At which biaxial strain in the (001) plane does the density of Al3In2CuO8 (Cm) come to 5.254 g/cm³, within 0.006 g/cm³? Calculations with PBE in VASP are used to answer this. The available settings are limited to -0.8, 0, +0.8 and +1.6 %.

The first run, at 0 %, gives 5.216 g/cm³.

So far the result is too low. It is known that stretching a crystal usually lowers its density. This points to −0.8 % as the next setting, and it gives 5.255 g/cm³.

This run is within the tolerance. No further settings are tried.